Which strain along [0001] under uniaxial stress gives NiCu4 (R-3m) a volume per atom of 10.957 Å³ within 0.010 Å³? Runs with PBEsol in Quantum ESPRESSO 7.5 answer this. Calculations can be run at -2.4, -1.2, 0, +1.2 and +2.4 % and at no other settings.

First run at -1.2 % gives 10.981 Å³. It is known that stretching a crystal usually gives it more volume. With the value too high, this favours -2.4 %, which gives 10.918 Å³. Search ended without a match. Results for the adjacent settings -2.4 % and -1.2 % enclose 10.957 Å³ but are outside tolerance. -1.2 % comes closest with 10.981 Å³, and a straight line between the two crosses the target near -1.7 %.